The task is to find the biaxial strain in the (0001) plane at which ZrSe2 (R-3m) has a band gap of 0.647 eV. A result within 0.020 eV counts. We use HSEsol in VASP 6.6.1. Keep in mind where the structures come from. They were relaxed earlier with HSE06+D3. Runs are possible at -1.5, -0.75, 0, +0.75 and +1.5 %, and at no other setting.

We begin with a run at 0 %. It returns 0.868 eV.

The result lies above the target. One run gives no direction, so we test -1.5 %. That gives 0.650 eV. The result lies within the tolerance. The search is over after two runs.